Determination of the share of Se replaced by S that yields a prescribed lattice parameter b in ZnCd2TeSe2 (Cm)

For ZnCd2TeSe2 (Cm), the share of Se replaced by S giving a lattice parameter b of 8.158 Å within 0.009 Å is searched for, using Stillinger-Weber as implemented in LAMMPS. The settings considered here are restricted to 0, 37.5, 62.5, 87.5 and 100 %.

At 62.5 %, a value of 8.111 Å is obtained. This value is too low, and a single run does not show in which direction to proceed, so a second run is made at 0 %. It gives 8.221 Å. A linear estimate from the last two runs places the target near 36 %. The closest setting available is 37.5 %, and it yields 8.158 Å. This lies within the tolerance, and the search was concluded after three runs.